Share of Ge replaced by Ga as a means of setting the film height of GeS2 (sheet)

At what share of Ge replaced by Ga does the film height of GeS2 (sheet) reach 2.979 Å, within 0.006 Å? We answer this with PBEsol calculations in GPAW 26.7.0. Runs are limited to 0, 8.33, 12.5 and 25 %, and no intermediate settings are available.

Starting at 12.5 %, we obtain 2.962 Å.

As the result is too low and the direction of change is not yet known, a second calculation follows at 25 %. It yields 2.977 Å. This lies within the tolerance, and the search is complete after two runs in total.